**Identification among crystals that contain silver of a crystal with a given elastic constant C44**

This entry records the search for a crystal, among 17 crystals that contain silver, with an elastic constant C44 of 35 GPa, within 3 GPa. The elastic constant C44 is calculated with PET-OMAD-S in UPET 0.3.1, one candidate at a time. The following table lists the volume per atom of the candidates, taken from previous calculations.

| candidate | structure | volume per atom (Å³) |
|---|---|---|
| GaAgSiSe4 | I-4 | 24.599 |
| Ga4Ag3 | I4/mmm | 16.996 |
| InAg3 | Cu3Au type | 17.755 |
| AgIr3 | P4/mmm | 14.695 |
| CuAgRu | I4mm | 13.790 |
| MgAg | R-3m | 18.106 |
| ZrZnAg2 | Heusler | 17.171 |
| NaSc2AgTe4 | P4/mmm | 25.619 |
| KAgO | I4/mmm | 21.602 |
| SrAg4SbAs | R3m | 21.240 |
| CuAgSn | I4/mmm | 17.458 |
| Li2AgGe | F-43m | 14.744 |
| SrZn2Ag2 | I4/mmm | 20.818 |
| Ag2HgI4 | P-42m | 36.480 |
| MgAgAs | half-Heusler | 19.848 |
| K2InAgCl6 | Fm-3m | 27.047 |
| Al3Ag | Cu3Au type | 16.340 |

The search is guided by earlier results for crystals that contain silver: in these, a larger volume per atom is mostly accompanied by a lower elastic constant C44.

SrZn2Ag2 is taken as the starting candidate, and its elastic constant C44 is found to be 22 GPa. This lies below the target. With its smaller volume per atom of 18.106 Å³, MgAg is calculated next and gives 24 GPa. Too low. The search turns to Al3Ag, whose volume per atom of 16.340 Å³ is smaller, and finds 37 GPa. This is close enough to the target of 35 GPa, and the search concludes with this crystal after three runs.